Which of these 12 crystals that contain tungsten reaches an elastic constant C44 of 187 GPa? A miss of up to 7 GPa is allowed. We compute the elastic constant C44 of one candidate after another, using PET-OMAD-S in UPET.

Below is the volume per atom for each candidate. These values come from earlier calculations.

| candidate | structure | volume per atom (Å³) |
|---|---|---|
| Ta2WN3 | P-62m | 11.1 |
| RuWSi | half-Heusler | 15.9 |
| V2WC3 | P-62c | 9.4 |
| WSe3 | P6/mmm | 31.5 |
| WN2 | P6_3/mmc | 9.4 |
| Nb3Al2W3 | R32 | 16.1 |
| V4W3 | I4/mmm | 14.1 |
| WPbS4 | I4_1/a | 24.5 |
| AgW4 | I4/m | 16.0 |
| Ti4W5 | P-3m1 | 15.6 |
| CrW2O9 | P-3m1 | 13.0 |
| TaW | Fd-3m | 16.5 |

Earlier work on crystals that contain tungsten helps here. In those crystals, the elastic constant C44 mostly falls as the volume per atom rises. So we pick candidates accordingly.

1. Start with Nb3Al2W3. The calculated elastic constant C44 is 101 GPa.
2. The value falls short. We choose V2WC3 next, since its volume per atom, 9.4 Å³, is smaller. It gives 187 GPa.

That matches 187 GPa. The search ends after two runs.